This brief looks among 9 crystals of space group Fmmm for one with a mean nearest-neighbour distance of 2.5131 Å, with a tolerance of 0.0200 Å. Runs use PBE in GPAW 26.7.0, one candidate at a time.

Each candidate's mean atomic mass is known in advance. The table gives it.

```
candidate	mean atomic mass (u)
AlCuRh	64.48
VW2Si6	65.24
AlCuIr	94.25
TaW2Si6	79.68
CaCo2CO	37.19
Ga2TeSe	86.50
MnFe3Co2Ni2	57.22
CoRuB	56.94
NbW2Si6	69.90
```

I rely on a trend from earlier results for crystals of space group Fmmm: those whose mean atomic mass is higher mostly have a mean nearest-neighbour distance that is larger.

The first candidate is VW2Si6, and its mean nearest-neighbour distance comes out as 2.5961 Å. The result is above the target. Next is CoRuB, whose mean atomic mass is lower at 56.94 u. It gives 2.2286 Å. The linear estimate from the last two runs is a mean atomic mass near 63.37 u. The closest remaining candidate is AlCuRh, at 64.48 u. It gives 2.5234 Å. This is the crystal I was looking for, so the search ends here.